This entry records a search among 9 crystals of space group R3m for a volume per atom of 31.58 Å³, within 0.50 Å³. I run PBE in GPAW 26.7.0 for one candidate at a time. The mean atomic mass is already known for every candidate and is listed below.

| candidate | mean atomic mass (u) |
|---|---|
| AlSbAs2 | 74.65 |
| MgRhAs2 | 69.26 |
| MnCrTe2 | 90.53 |
| CuSbSe2 | 85.81 |
| Li2CdSiGe2 | 49.94 |
| Hg2TeS | 140.21 |
| GaBAs2 | 57.59 |
| MgCdTe2 | 97.98 |
| ZrTaC2 | 74.05 |

For crystals of space group R3m, earlier results suggest that the volume per atom is mostly larger when the mean atomic mass is higher. I pick the next candidate with this in mind.

The first candidate is MgCdTe2, and its volume per atom comes out as 35.10 Å³.

To bring the value down I go to a lower mean atomic mass: CuSbSe2 at 85.81 u gives 26.92 Å³.

The last two results define a straight line that reaches the target at a mean atomic mass of about 92.74 u. Of the candidates not yet calculated, MnCrTe2 (90.53 u) is closest, and its result is 31.18 Å³.

I stopped here, since this crystal fits the target of 31.58 Å³.